The search covered 14 crystals of two elements, and the aim was a band gap of 2.46 eV, within 0.20 eV. The band gap was obtained for each candidate in turn with HSE06 in VASP.

The values of the mean atomic mass, known in advance for each candidate, are collected below.

| candidate | structure | mean atomic mass (u) |
|---|---|---|
| MoS2 | P6_3/mmc | 53 |
| MgO | zinc blende | 20 |
| HgTe | zinc blende | 164 |
| GaSe | P6_3/mmc | 74 |
| CdTe | NiAs type | 120 |
| SbI3 | R-3 | 126 |
| HfTe2 | CdI2 type | 145 |
| KI | CsCl type | 83 |
| Mg2Sn | antifluorite | 56 |
| CsH | rock salt | 67 |
| SrO | rock salt | 52 |
| PbS | R3m | 120 |
| NaI | zinc blende | 75 |
| AlAs | wurtzite | 51 |

For crystals of two elements, earlier work had found that the band gap tended to be smaller when the mean atomic mass was higher. This served as a guide in choosing candidates. The first crystal calculated was Mg2Sn. Its band gap came out at 0.17 eV. Since the result was too low, the search moved to AlAs, a crystal with a lower mean atomic mass of 51 u. Its value was 2.41 eV. It was thus the crystal that had been looked for, with a result matching the target of 2.46 eV.